For MnFe3 (Pmm2), the biaxial strain in the (010) plane is to be found at which the in-plane stress equals 9.829 GPa within 1.000 GPa. Runs are made with r2SCAN in VASP. No settings other than -1.6, -0.8, +0.8 and +1.6 % are available for runs.

The first run, at -0.8 %, gives -5.874 GPa. So far the value is too low. It is known that more stretching needs more tensile stress, and the search is therefore moved to +0.8 %, where 5.242 GPa results. The last two runs, joined by a straight line, put the target at roughly +1.46 %. The run is made at +1.6 %, the nearest available setting, and gives 9.977 GPa. With 9.977 GPa at +1.6 %, the result lies within the tolerance, and the search ends after three runs.